## Volume per atom of NbN (WC type) as a function of pressure

At which pressure does the volume per atom of NbN (WC type) reach 11.055 Å³, within 0.020 Å³? Calculations with rSCAN in VASP 6.6.1 answer this. The available settings are 0, 3, 6, 9 and 12 GPa, and no others.

We begin at 9 GPa and get 10.763 Å³.
The current value is too low. Physics tells us that pressure lowers the volume per atom. This points to 3 GPa, which gives 10.946 Å³.
Draw a straight line through the last two results. It meets the target near −0.6 GPa. So the next run is at 0 GPa, which gives 11.044 Å³.
The result is close enough to 11.055 Å³. The search ends after three runs.

Here are all the runs, in the order in which they were made.

| pressure (GPa) | volume per atom (Å³) |
|---|---|
| 9 | 10.763 |
| 3 | 10.946 |
| 0 | 11.044 |